Among 8 crystals that contain selenium, the one with a minimum direct gap of 0.48 eV is to be found, to within 0.09 eV. The candidates are calculated one at a time in Elk with PBE+SOC. A different method, PBEsol, had been used to relax the crystal structures before these calculations were made. Each candidate has a known mean atomic mass, and these values are listed in the following table.

```
candidate	structure	mean atomic mass (u)
SrSe	rock salt	83.30
ZnSe	zinc blende	72.18
ZnSe	wurtzite	72.18
CdSe	zinc blende	95.69
MgSe	rock salt	51.64
SnSe	rock salt	98.84
Cs2HgSe	Heusler	136.35
CaSe	rock salt	59.52
```

The choice of candidates can be guided by earlier results for crystals that contain selenium. In those, the minimum direct gap was mostly smaller when the mean atomic mass was higher. The calculation is first made for ZnSe (wurtzite), giving 1.27 eV. The value is too high. The next candidate is therefore CdSe, whose mean atomic mass of 95.69 u is higher, and 0.48 eV is found for it. This result lies within the tolerance, and the search among the crystals is stopped here after two runs.